It is to be determined at which strain along [110] under uniaxial stress the uniaxial stress of Cu2HgI4 (I-42m) is 0.7 GPa, with a tolerance of 0.1 GPa. GFN1-xTB calculations in tblite are used for this. For this question, results can be obtained at -2.4, -1.2, +1.2 and +2.4 % only.

A first run was made at -2.4 %, giving -0.8 GPa. The result so far is too low. Given that more stretching needs more tensile stress, the appropriate next setting is +1.2 %, and the value obtained with it is 0.4 GPa. A straight line through the last two runs reaches the target at about +2.1 %. The nearest available setting, +2.4 %, was run next and gave 0.7 GPa. As the target is reached within the tolerance, the search is stopped. Three runs were made in all.

A summary of all runs is given below, arranged in the order of their execution.

```
strain (%),uniaxial stress (GPa)
-2.4,-0.8
1.2,0.4
2.4,0.7
```